Sought: the strain along [010] under uniaxial stress at which the mean nearest-neighbour distance of Na4AuBiS4 (C2/m) reaches 2.658 Å, within 0.001 Å. This is answered by calculations with PBEsol in VASP. Calculations are possible at -3.6, -2.4, -1.2 and 0 % and at no other setting.

At 0 %, the first result is 2.666 Å. The value so far is too high. Since stretching a crystal usually moves its atoms apart, -2.4 % was run next. It gave 2.650 Å. A linear estimate from the last two runs puts the target near -1.2 %. The closest setting available is -1.2 %, which gives 2.658 Å. With this, the target of 2.658 Å is matched within the tolerance. The search ends here.

All runs described above are listed below in the order in which they were made.

| strain (%) | mean nearest-neighbour distance (Å) |
|---|---|
| 0 | 2.666 |
| -2.4 | 2.650 |
| -1.2 | 2.658 |